**Finding the strain along [0001] under uniaxial stress that gives MoSe2 (R3m) a chosen density**

For MoSe2 (R3m), we search for the strain along [0001] under uniaxial stress that gives a density of 6.747 g/cm³ within 0.010 g/cm³. The calculations use rev-vdW-DF2 in VASP 6.6.1. Only the settings -2, -1, 0, +1 and +2 % are open to calculation.

The search begins at 0 %, where the result is 6.864 g/cm³. The value so far is too high. Since stretching a crystal usually lowers its density, the next run moves to +2 %, which gives 6.746 g/cm³. With this value inside the tolerance, no further run is needed. For exactly 6.747 g/cm³, interpolation between the runs suggests about +1.98 %.